# Searching crystals of space group R-3m for a given density

Here the search is over 9 crystals of space group R-3m for a density of 4.927 g/cm³, allowing 0.070 g/cm³. The calculations are done one at a time with rigid-ion Morse in LAMMPS. The table below lists the mean atomic mass of each candidate, which is known in advance.

| candidate | mean atomic mass (u) |
|---|---|
| Mg3ZnSi2O8 | 23.03 |
| Mg3ZnGe2O8 | 29.40 |
| CrFe3Co2O8 | 33.24 |
| MnCoO2 | 36.47 |
| ZnNi3O4 | 38.18 |
| Ti2MnNi3O8 | 32.48 |
| MgZn3Ge2O8 | 35.26 |
| Mg3ZnSn2O8 | 35.98 |
| MgZn3O4 | 35.56 |

In crystals of space group R-3m, the mean atomic mass and density have tended to move together in earlier results: a higher mean atomic mass mostly means a higher density. That guides the search.

I started with MnCoO2, whose density comes out as 5.921 g/cm³. This is too high. Going to a lower mean atomic mass leads to Ti2MnNi3O8, at 32.48 u, which gives 4.972 g/cm³. With this result the crystal counts as a match for 4.927 g/cm³, and no further candidates need to be checked.